## Finding a target formation energy among crystals with the wurtzite structure

Question: which of 10 crystals with the wurtzite structure has a formation energy of -1.507 eV/atom, within 0.050 eV/atom? Method: PBE+D3 in SIESTA 5.4.2, one candidate per run. Earlier calculations provide these values of the mean nearest-neighbour distance:

| candidate | mean nearest-neighbour distance (Å) |
|---|---|
| InN | 2.19 |
| GaSb | 2.68 |
| BeSe | 2.23 |
| GaP | 2.38 |
| GaAs | 2.48 |
| ZnTe | 2.67 |
| BeTe | 2.44 |
| GaN | 1.96 |
| ZnS | 2.35 |
| BeO | 1.65 |

Within crystals with the wurtzite structure, the formation energy is mostly higher where the mean nearest-neighbour distance is larger. Earlier results show this trend. It guides which candidate comes next.

The first run is for GaP. Its formation energy is -0.429 eV/atom. Too high. GaN is chosen next for its smaller mean nearest-neighbour distance of 1.96 Å. The result is -0.671 eV/atom. Above the target. The search turns to BeO, whose mean nearest-neighbour distance is 1.65 Å, a smaller value. Its result is -2.790 eV/atom. Search closed without a match after three runs. The results so far and the search rule put the wanted mean nearest-neighbour distance between 1.65 Å and 1.96 Å. No untried candidate has a mean nearest-neighbour distance in that interval. The closest result was that of GaN, at -0.671 eV/atom.